Searching among crystals of space group P3m1 that contain oxygen for a target mean nearest-neighbour distance

To find which of 13 crystals of space group P3m1 that contain oxygen reaches a mean nearest-neighbour distance of 2.2543 Å within 0.0200 Å, the candidates are calculated one by one with SevenNet-0 in SevenNet 0.13.0. Already known for all candidates, the mean atomic mass is collected in the table below.

| candidate | mean atomic mass (u) |
|---|---|
| GaCuO2 | 41 |
| ZnCuO2 | 40 |
| Mg4Zn3NiO8 | 30 |
| MgBeO2 | 16 |
| La3AlO6 | 54 |
| Ti2SiPbO8 | 38 |
| Zn5CdO6 | 45 |
| InCuO2 | 53 |
| MgCd2NiO4 | 46 |
| MgCdO2 | 42 |
| CrNiO2 | 36 |
| La2LuYO6 | 64 |
| ScBi3O6 | 77 |

The choice of the next candidate draws on earlier results for crystals of space group P3m1 that contain oxygen: there, a higher mean atomic mass mostly accompanies a larger mean nearest-neighbour distance.

First, Mg4Zn3NiO8 is calculated, giving a mean nearest-neighbour distance of 1.9913 Å. The result is too low, so the next candidate should have a higher mean atomic mass: InCuO2, at 53 u, which gives 2.0849 Å. With the value too low, ScBi3O6 follows, having a higher mean atomic mass of 77 u. It gives 2.2989 Å. The result is too high, so the next candidate should have a lower mean atomic mass: La2LuYO6, at 64 u, which gives 2.3367 Å. Against the rule of thumb, La2LuYO6 lands further from the target, which shows that mean atomic mass alone does not decide the outcome. The search goes on. Next comes La3AlO6, chosen for its lower mean atomic mass of 54 u because the last result was too high, and it yields 2.2586 Å. Since the result is close enough to the target of 2.2543 Å, this is the crystal sought, found after five runs.